At which strain along [0001] under uniaxial stress does the volume per atom of Al3AsP2 (P3m1) come to 21.39 Å³, within 0.01 Å³? Calculations with GFN1-xTB in tblite 0.8.0 are used to answer this. Calculations are available only at the following settings: -1, -0.5, 0, +0.5 and +1 %.

At 0 %, the first run yields 21.45 Å³. It is known that stretching a crystal usually gives it more volume. As the value was too high, the search moved to −1 %, and the result was 21.34 Å³. A linear estimate based on the last two runs points to about −0.55 %, and the nearest available setting, −0.5 %, yields 21.39 Å³. This meets the target within the tolerance. In total, three runs were needed.